One candidate at a time, PBEsol calculations in VASP give the change in volume per atom of 10 point defects in crystals that contain antimony until one reaches 1.78 %, within 0.09 %. The distance to the site's neighbours of every candidate is known from earlier calculations and listed below.

```
candidate   crystal structure                                           defect  mean distance to neighbours (Å)
Ga6Sb2AsP3                 Pm                        S-doped, cell of 24 atoms                             2.51
MgNi2Sb               Heusler                       Pb-doped, cell of 32 atoms                             2.73
GaSb              zinc blende                       Pb-doped, cell of 32 atoms                             2.89
AlGa4Sb5                   Cm                        P-doped, cell of 30 atoms                             2.41
Ga6Sb5As                   Cm                       Sn-doped, cell of 36 atoms                             2.82
YSb               zinc blende                       La-doped, cell of 32 atoms                             3.11
MgSnSb2                   R3m                       In-doped, cell of 28 atoms                             2.88
In4SbAs3                P-43m                       Sn-doped, cell of 32 atoms                             2.74
BiSbO4                   Cmmm                        N-doped, cell of 24 atoms                             2.01
Mn2NiPdSb2                R3m  12.5% V, +2% biaxial strain in the (0001) plane                             2.57
```

The choice rests on earlier results for point defects in crystals that contain antimony. There, the change in volume per atom is mostly larger where the distance to the site's neighbours is larger.

1. Starting with S-doped Ga6Sb2AsP3 gives 1.04 %.
2. Too low. A crystal with a larger distance to the site's neighbours comes next: Pb-doped MgNi2Sb, at 2.73 Å. It gives 0.73 %.
3. The rule of thumb fails for Pb-doped MgNi2Sb, whose result drifted from the target. More than distance to the site's neighbours is at work. To bring the value up, the next candidate has a larger distance to the site's neighbours: Pb-doped GaSb (2.89 Å). It returns 2.80 %.
4. Joining the last two results by a straight line points to a distance to the site's neighbours of roughly 2.81 Å. Sn-doped Ga6Sb5As lies nearest with 2.82 Å and yields 1.79 %.

Done in four runs: this crystal is the one that was looked for.